This search looks for a crystal with a density of 4.066 g/cm³, within 0.500 g/cm³, among 10 crystals of space group Cmcm. The density is calculated with PBEsol in the unnamed code, one candidate at a time.

For all candidates, the mean atomic mass is known in advance. It is listed in the following table.

```
candidate    mean atomic mass (u)
Pt2W                          191
TlAg2I3                       133
MgZn3Ag2                       73
TiCo2Mo2Si3                    55
Pd2Pt                         136
Al2SnO5                        32
WO3                            58
LiCu2F5                        29
BaTe2O6                        54
MgSeO4                         28
```

Among crystals of space group Cmcm, a higher mean atomic mass mostly goes with a higher density. The search uses this to choose the next candidate.

The search begins with WO3, which gives a density of 6.914 g/cm³. The result lies above the target. The search moves to a lower mean atomic mass. The next candidate is LiCu2F5, with 29 u. It yields 3.968 g/cm³. The sought crystal has been found. No further candidates are checked.